Dependence of the mean nearest-neighbour distance of FeCoMo4B4 (P4/m) on share of Mo replaced by Cr

The aim is to find the share of Mo replaced by Cr at which FeCoMo4B4 (P4/m) has a mean nearest-neighbour distance of 2.1277 Å within 0.0040 Å, using SevenNet-l3i5 calculations in SevenNet 0.13.0. Runs are available only at 0, 25, 50, 75 and 100 %.

At 75 %, the starting point, the result is 2.0374 Å.

Too low, but one run gives no direction. A second run at 50 % yields 2.0791 Å.

The last two results, joined by a straight line, point to about 21 %. We run the nearest available setting, 25 %, and obtain 2.0819 Å.

The step helped but did not suffice. At 0 %, further along, the result is 2.1252 Å.

The value falls inside the tolerance, and the search ends here.